The question was which of 10 crystals of space group R3m had a Grüneisen parameter of 0.86, within 0.02. We calculated the Grüneisen parameter one candidate at a time, with PBEsol in Quantum ESPRESSO.

The table below gave the shear modulus for every candidate, taken from earlier calculations.

\begin{tabular}{lr}
\hline
candidate & shear modulus (GPa) \\
\hline
YScN2 & 33 \\
TiNbC & 32 \\
ZnCdTeSe & 18 \\
GaBAs2 & 65 \\
MgCdTe2 & 13 \\
MgCdSe2 & 15 \\
GaInN2 & 70 \\
AlBP2 & 72 \\
MgCdS2 & 18 \\
HgCdSe2 & 15 \\
\hline
\end{tabular}

Earlier results for crystals of space group R3m showed that those with a higher shear modulus mostly had a larger Grüneisen parameter. We used that to guide the choice.

We started with MgCdSe2, which gave 0.47. That was too low, so the next crystal had a higher shear modulus. It was GaBAs2, with 65 GPa, and it gave 0.86. That matched the target of 0.86, and the search ended after two runs.